To find the strain along [010] under uniaxial stress for which the minimum direct gap of AlIn3N4 (C2/m) equals 0.637 eV within 0.010 eV, we run a series of PBE calculations in CP2K. The calculations are limited to a fixed set of settings, namely -1, 0, +1 and +2 %.

Our first run is at +2 % and gives 0.483 eV.

Next came 0 %, which gave 0.602 eV. It was chosen because the first run, made at the outermost setting, had produced a value that was too low, leaving only the settings on one side.

A straight line through the last two runs reaches the target at about -0.6 %. The nearest available setting is -1 %, which gives 0.662 eV.

This search finds no suitable setting. The closest result is 0.662 eV, from -1 %, and it belongs to the neighbouring pair -1 % and 0 %, whose results lie on either side of the target of 0.637 eV without either being within the tolerance. A straight line between them reaches the target at roughly -0.6 %.